The question was at which biaxial strain in the (0001) plane the volume per atom of AlIn2N3 (P3m1) reaches 13.66 Å³, within 0.04 Å³. It was answered by calculations with PBEsol+D3 in SIESTA. Calculations are restricted to the settings -2, -1, 0, +1 and +2 %, and no others can be run.

A first run was made at +2 % and gave 14.21 Å³.

It is known that stretching a crystal usually gives it more volume. With the current value too high, the search was therefore moved to 0 %, where 13.83 Å³ was found.

The last two runs, joined by a straight line, reach the target at about −0.9 %. The run at −1 %, the nearest available setting, gave 13.65 Å³.

The tolerance is met by this value, so the search was concluded.